Goal: a volume per atom of 18.89 Å³ for TaAsCl (R3m), within 0.03 Å³, by tuning the pressure. Calculations: PBE+D3(BJ) in VASP 6.6.1. For this, I am restricted to runs at 0, 0.5, 1 and 2 GPa.

I started at 0 GPa and got 19.28 Å³. So far the result is too high. I know that pressure lowers the volume per atom, so the next setting to try was 0.5 GPa. It gave 19.08 Å³. The linear estimate from the last two runs is about 0.97 GPa. I used 1 GPa, the closest setting, and got 18.91 Å³. Close enough to 18.89 Å³. Search done.